Which of 13 crystals of space group R3 that contain germanium has an elastic constant C12 of 121.22 GPa, within 2.00 GPa? We calculate the elastic constant C12 candidate by candidate with PET-OMat-S in UPET. The following table gives the formation energy of the candidates, as obtained in earlier calculations.

| candidate | formation energy (eV/atom) |
|---|---|
| Pd4Si3Ge | -0.365 |
| MnRu3Ge4 | -0.224 |
| Ge7Sn5 | 0.036 |
| Ru4Ge3Sn | -0.159 |
| Co3NiSi3Ge | -0.459 |
| Pd4SiGe3 | -0.363 |
| Ru3WGe4 | -0.124 |
| Os4Si3Ge | -0.232 |
| Co4SiGe3 | -0.290 |
| Co3PdSi3Ge | -0.410 |
| Ru4SiGe3 | -0.331 |
| Co3PtSi3Ge | -0.428 |
| Ir4Si3Ge | -0.465 |

Among crystals of space group R3 that contain germanium, a higher formation energy has mostly gone together with a lower elastic constant C12 in earlier results, and the search makes use of this. The search opens with Co3NiSi3Ge. Its elastic constant C12 is 128.70 GPa. Too high. Next comes Co3PtSi3Ge, with a higher formation energy of -0.428 eV/atom. We obtain 147.40 GPa. For Co3PtSi3Ge the value moves the wrong way. The formation energy guides the search only in part, and we continue. Since the result is too high, we go to a higher formation energy: Ru4SiGe3, at -0.331 eV/atom, gives 122.61 GPa. The result lies within the tolerance. We take this crystal as the answer and end the search.